### Search among films that contain silicon for a given ionisation energy

Which of the 10 films that contain silicon has an ionisation energy of 6.4 eV, within 0.1 eV, is found by calculating candidates in turn with HSEsol in VASP 6.6.1. The structures used here are those relaxed with PBE. Previous calculations provide the band gap of all candidates. They are collected in the following table.

| candidate | crystal structure | film | band gap (eV) |
|---|---|---|---|
| Si5Te2O8(001) | – | 9 Å, Te at the surface | 2.4 |
| SiGe(110) | zinc blende | 6.0 Å, H-capped | 2.2 |
| Si2Ge(11-20) | P3m1 | 5.9 Å, H-capped | 2.1 |
| TiPtSi(110) | half-Heusler | 10.4 Å | 0.5 |
| Si5Se2O8(001) | – | 9 Å, Se at the surface | 3.5 |
| Si5Ge(11-20) | P3m1 | 5.9 Å, H-capped | 2.1 |
| Sr2Si(010) | Pnma | 10.3 Å | 0.4 |
| Si3SnC4(11-20) | R3m | 6.4 Å | 1.2 |
| Si3N4(0001) | P6_3/m | 5.9 Å | 3.5 |
| Si2Ge3Sn(100) | I-4m2 | 6.1 Å, H-capped | 1.7 |

The choice is guided by earlier results for films that contain silicon: in these, a larger band gap mostly comes with a higher ionisation energy.

For Si3SnC4(11-20), the first candidate, the calculated ionisation energy is 5.8 eV. The value is below the target. The next candidate, Si2Ge3Sn(100), has a larger band gap of 1.7 eV and yields 4.9 eV. Against expectation, Si2Ge3Sn(100) moved the result away from the target. The band gap alone does not determine the outcome. The search goes on. To raise the result, Si5Se2O8(001) is taken next, with a larger band gap of 3.5 eV. It gives 7.2 eV. Too high. Next is a crystal with a smaller band gap, namely Si5Te2O8(001) (2.4 eV), which gives 6.3 eV. This is the crystal that was looked for. The search took four runs.